### Finding a crystal with a specified density of states near the Fermi level among crystals of space group Imm2

The question is which of 14 crystals of space group Imm2 has a density of states near the Fermi level of 0.571 states/eV per atom, within 0.040 states/eV per atom. The density of states near the Fermi level is calculated for one candidate at a time with LDA in FLEUR MaX-R8.1. The structures used were not relaxed with the present method but had been relaxed earlier with PBEsol. Already known for each candidate is the mean atomic mass, as listed here:

```
candidate  mean atomic mass (u)
Al3Co                     34.97
GaIn2As2N                 77.20
HfTi2CN2                  52.37
HfTiCrN3                  53.40
Cu3Pt                     96.43
VNiPt                    101.57
Ca2MgZnPd                 55.25
Zr4HfCN4                  61.14
Ca2MgHgPd                 82.29
Ti2MoCN2                  38.62
CoNiPt                   104.24
Ni2PdPt2                 122.79
FeCoPt                   103.29
CrCoCu                    58.16
```

For crystals of space group Imm2, earlier results show that a higher mean atomic mass mostly goes with a higher density of states near the Fermi level. This was used to guide the choice.

VNiPt was calculated first and gives 0.789 states/eV per atom. The value is too high. A candidate with a lower mean atomic mass, Ca2MgHgPd at 82.29 u, was calculated next and yields 0.575 states/eV per atom. The result lies within tolerance, so this is the crystal being searched for.